Goal: find, among 11 films that contain silicon, a crystal whose density of states near the Fermi level is 0.50 states/eV per atom give or take 0.03 states/eV per atom. Method: LDA, code: SIESTA 5.4.2, one crystal per run.

Earlier calculations give the mean nearest-neighbour distance for each candidate, as listed below.

```
candidate,crystal structure,film,mean nearest-neighbour distance (Å)
CaSiGe(11-20),R3m,7.8 Å,2.5730
Zr9Ga2Si4(100),–,"11 Å, Ga at the surface",2.6413
TiSi2(001),Fddd,4.3 Å,2.4684
Zr9Si4C2(100),–,"11 Å, C at the surface",2.3959
NiPdSi2(010),Pmn2_1,10.9 Å,2.3160
Zr2NiSi(001),–,"8 Å, Si at the surface",2.5167
AlNi4Si3(100),–,"10 Å, Al at the surface",2.2657
Ni3PtSi4(001),–,"11 Å, Pt at the surface",2.2695
Zr9Si4As2(100),–,"11 Å, As at the surface",2.6529
SiC(10-10),NiAs type,12.4 Å,1.9933
NiPtSiGe(110),Pmc2_1,9.1 Å,2.3168
```

To pick candidates we lean on earlier results for films that contain silicon: those with a larger mean nearest-neighbour distance mostly have a higher density of states near the Fermi level.

First up is Zr9Ga2Si4(100), with a result of 1.03 states/eV per atom. Above target, so we go to NiPdSi2(010), whose mean nearest-neighbour distance is smaller at 2.3160 Å. Result: 0.32 states/eV per atom. Drawing a straight line through the last two points, we expect the target near a mean nearest-neighbour distance of 2.3985 Å. So we take Zr9Si4C2(100) (2.3959 Å) and get 0.73 states/eV per atom. A straight line through the last two results puts the target at a mean nearest-neighbour distance of about 2.3511 Å. Of the candidates left, NiPtSiGe(110) comes nearest (2.3168 Å), and it gives 0.37 states/eV per atom. No crystal was found in this search. The rule we followed, read together with the values calculated so far, puts the mean nearest-neighbour distance of the wanted crystal between 2.3168 Å and 2.3959 Å. We have no untried candidate in that interval, so the search stops. Of everything computed, NiPtSiGe(110) came nearest, with 0.37 states/eV per atom.